## Determination of the pressure at which CdSe (wurtzite) attains a target band gap

It was to be determined at which pressure the band gap of CdSe (wurtzite) comes to 0.527 eV within 0.007 eV. Calculations were performed with VASP 6.6.1 at the PBEsol level. Runs are available at 0, 1, 2 and 4 GPa only.

The starting point was 1 GPa, for which 0.569 eV was found.

The first value lies above the target. To establish which way to proceed, a second run was carried out at 0 GPa. The result was 0.531 eV. The target of 0.527 eV is thus met within the tolerance, and the search is ended after two runs.